Screening of crystals that contain zinc for a target minimum direct gap

It is to be found which of 10 crystals that contain zinc reaches a minimum direct gap of 0.48 eV to within 0.07 eV. For this, LAK calculations in VASP 6.6.1 are run on one candidate at a time. Prior to these calculations, all structures were relaxed with LDA.

Known values of the mean atomic mass are available for every candidate, as listed here.

| candidate | structure | mean atomic mass (u) |
|---|---|---|
| V2ZnCdO7 | C2 | 35.61 |
| MgZn3O4 | P3m1 | 35.56 |
| MgZn2O3 | Cmc2_1 | 33.84 |
| CaZnSi2O6 | C2/c | 25.76 |
| Zn5HgTe6 | P3m1 | 107.76 |
| Zn3Cd2Se2S3 | R3m | 67.51 |
| Zn5HgS6 | P3m1 | 59.99 |
| BaSr2Zn3O6 | C2 | 50.39 |
| Zn5CdTe3S3 | P3m1 | 76.52 |
| Zn5HgSe6 | P3m1 | 83.44 |

Earlier results for crystals that contain zinc show that those with a higher mean atomic mass mostly have a smaller minimum direct gap. This trend is used to guide the choice of candidates.

A first calculation was made for MgZn2O3, giving 2.49 eV. That is too high, so the next candidate should have a higher mean atomic mass: Zn5CdTe3S3, with a mean atomic mass of 76.52 u. It gives 0.46 eV. The target of 0.48 eV is met by this crystal, so the search is ended here.